This example asks at which biaxial strain in the (0001) plane the minimum direct gap of CdBr2 (R-3m) equals 2.32 eV, to within 0.02 eV. We answer it by calculations in PySCF with LDA. Before these calculations, the structures had been relaxed with another method, rev-vdW-DF2. Calculations are available only at the following settings: -1.2, 0, +1.2 and +2.4 %.

A first run at 0 % yields 2.61 eV.

Too high, then. One result alone does not show the direction, so the next run is at +2.4 %. The result is 2.32 eV.

This is within the tolerance of the target, so the search ends here.